Using GPAW and r2SCAN+D3(BJ), the effective electron mass of 10 crystals that contain silicon is calculated one candidate at a time until a value of 0.32 mₑ within 0.02 mₑ is found.

Earlier calculations give the minimum direct gap of every candidate, as listed in the following table.

```
candidate,structure,minimum direct gap (eV)
GeSiC2,P-6m2,1.93
SiP2,Pbam,1.33
Cs2SiF6,Fm-3m,8.22
SiSbTe3,R-3,0.74
Si3N4,P6_3/m,5.25
SiSnSe3S,P3m1,1.34
SiBr4,P2_1/c,4.75
K2ZnSiH8,P3m1,2.77
SiO2,Fd-3m,6.06
SiH,P-3m1,2.37
```

Among crystals that contain silicon, a larger minimum direct gap has mostly gone with a larger effective electron mass in earlier results. The choice of candidate is guided by this.

The first candidate is Si3N4, with a calculated effective electron mass of 0.50 mₑ. A smaller minimum direct gap is sought because the last value is too high. The candidate K2ZnSiH8 (2.77 eV) is taken and gives 0.88 mₑ. For K2ZnSiH8, the result departs from the target, against the expected tendency. This shows that more than the minimum direct gap is involved. The search proceeds. With the result too high, SiSbTe3 is calculated next, as its minimum direct gap of 0.74 eV is smaller. The value obtained is 0.14 mₑ. A straight-line estimate through the last two results gives a minimum direct gap of about 1.23 eV. The nearest remaining candidate, SiP2 at 1.33 eV, yields 0.32 mₑ. The crystal sought is thereby found, and no further candidates are examined.